The task is to find the strain along [001] under uniaxial stress that gives SrCaO4 (I422) a band gap of 2.55 eV within 0.01 eV. Each run is a PBEsol calculation in Quantum ESPRESSO. Runs are restricted to the following settings: -1.5, 0, +1.5 and +3 %.

I started at 0 %, which gives 2.59 eV. The value is above the target. With a single point the direction is unknown, so I tried +1.5 % next, which gives 2.55 eV. This is close enough to 2.55 eV, and the search ends after two runs.